The task was to find a crystal with a Debye temperature of 709.78 K, within 10.00 K, among 12 crystals that contain zinc. Calculations used SevenNet-l3i5 in SevenNet, one crystal after another.

The table shows the volume per atom of the candidates, as found in earlier calculations.

```
candidate       structure  volume per atom (Å³)
Ba2ZnWO6            Fm-3m                14.073
Zn2In2CdO6            R3m                14.031
Mg3ZnO4             Pm-3m                 9.791
Mg2ZnCd3Te6          P31m                34.698
Zn3HgTe3S            Pmm2                28.755
Zn3CdSe3S             R3m                24.236
MgZnCd2O4            P3m1                14.640
Zn3Cu2O5              R3m                12.132
Mg3Zn4CdO8           R-3m                10.480
TaNb3Zn2Ge4Sb2       I4mm                18.475
Y2ZnPt             P4/mmm                22.395
ZnAlW2             P4/mmm                15.188
```

For crystals that contain zinc, earlier data linked volume per atom and Debye temperature. A larger volume per atom mostly came with a lower Debye temperature. That guided which candidate we tried.

We started with Zn3HgTe3S. It gave 189.41 K.

The result was below the target. We chose Mg3ZnO4, whose volume per atom was smaller at 9.791 Å³. It gave 714.79 K.

This crystal met the target of 709.78 K. The search ended.